Looking through crystals of space group P-1 for a target band gap

Here is how I searched the 11 crystals of space group P-1 for one with a band gap of 4.664 eV, to within 0.200 eV. Each band gap was calculated separately with PBEsol in VASP 6.6.1.

The mean atomic mass was known beforehand for all candidates, and I have listed it in the table below.

| candidate | mean atomic mass (u) |
|---|---|
| FeCuPt2F12 | 46 |
| NbBiO4 | 61 |
| Sr4HfNb3O12 | 50 |
| Al2SiO5 | 20 |
| NaMnO2 | 27 |
| La4ScIn3O12 | 57 |
| NaP3H2O9 | 17 |
| K2Si4O9 | 22 |
| Hf4ZnAl2Ga4Ag | 102 |
| Sc3Al2InN6 | 32 |
| Na2ZrSe3 | 62 |

Since earlier results for crystals of space group P-1 show that a higher mean atomic mass mostly comes with a smaller band gap, I let this guide the choice.

For Na2ZrSe3, the first one I calculated, the result was 1.165 eV. To bring the value up, the next candidate needed a lower mean atomic mass, so I took Al2SiO5 (20 u), which gave 5.530 eV. A linear estimate from the last two results gives a mean atomic mass of roughly 28 u, so I took NaMnO2, the nearest of those left at 27 u, and got 1.298 eV. The last two results, joined by a straight line, point to a mean atomic mass of about 21 u. Among the remaining crystals K2Si4O9 is closest, with 22 u, and it gave 4.546 eV. That makes this crystal the one being looked for, and the search stops here.